We seek the biaxial strain in the (0001) plane at which the volume per atom of Zr5Al2C3 (R-3m) equals 15.84 Å³ to within 0.05 Å³. The calculations use PBEsol as implemented in VASP 6.6.1. Runs are limited to -4.5, -3, -1.5 and 0 %, and no intermediate settings are available.

We begin at 0 %, which gives 16.20 Å³.

So far the value is too high. It is known that stretching a crystal usually gives it more volume. The search therefore moves to -1.5 %, which gives 15.86 Å³.

The result of 15.86 Å³ at -1.5 % is within the tolerance, which completes the search after two runs.